# Searching films that contain phosphorus for a chosen ionisation energy

We looked among 12 films that contain phosphorus for one whose ionisation energy came to 5.553 eV, within 0.050 eV, calculating one candidate after another with PBE in the unnamed code. For each candidate, the mean nearest-neighbour distance was known from previous calculations. These values are collected in the following table.

```
candidate         crystal structure                    film  mean nearest-neighbour distance (Å)
Li4CdP2(11-20)                 R-3m                  10.9 Å                                2.449
Ga2InAs2P(11-20)               P3m1                  10.3 Å                                2.468
B7P5N2(110)                       –  11 Å, N at the surface                                1.804
InP(110)                zinc blende                  10.5 Å                                2.560
Al3As2P(11-20)                 P3m1                   8.0 Å                                2.403
BaCdPF(100)                  P4/nmm                   6.6 Å                                2.572
GaP(10-10)                 wurtzite                  16.8 Å                                2.355
Al2SbP(110)                       –  8 Å, Sb at the surface                                2.413
GaBP2(11-20)                   P3m1                   3.5 Å                                1.983
AlP(10-10)                 wurtzite                  16.8 Å                                2.353
MgSiP2(110)                   I-42d                  16.2 Å                                2.313
MgGeP2(010)                  Pna2_1                  12.2 Å                                2.364
```

The choice of candidates drew on a pattern seen earlier in films that contain phosphorus: where the mean nearest-neighbour distance was larger, the ionisation energy was mostly lower.

1. The calculation for BaCdPF(100), the first candidate, gave 3.737 eV.
2. With the result too low, the next pick was GaBP2(11-20), whose mean nearest-neighbour distance was smaller at 1.983 Å. It gave 5.571 eV.

With that result, the search had found its crystal after two runs.